Cd2SeS (P-6m2): biaxial strain in the (0001) plane required for a target volume per atom

The question is at which biaxial strain in the (0001) plane the volume per atom of Cd2SeS (P-6m2) reaches 22.67 Å³, within 0.05 Å³. Calculations with r2SCAN in VASP 6.6.1 answer it. Runs could be performed at -1.2, 0, +1.2 and +2.4 % and at no other settings.

The first run, at 0 %, gives 21.99 Å³.

The value so far is too low. Since stretching a crystal usually gives it more volume, the next setting is +2.4 %, which gives 22.64 Å³.

This lies within the tolerance, and the search ends after two runs.